At which biaxial strain in the (001) plane does the density of Al2Os (I4/mmm) reach 9.821 g/cm³, within 0.020 g/cm³? Calculations with PBE in CP2K answer this. The possible settings are -1.6, -0.8, 0, +0.8 and +1.6 %, and no others.

Starting at 0 %, we obtain 9.621 g/cm³.

The value so far is too low. Since stretching a crystal usually lowers its density, the next setting is −1.6 %, which gives 9.820 g/cm³. With 9.820 g/cm³ at −1.6 %, the target of 9.821 g/cm³ is met after two runs.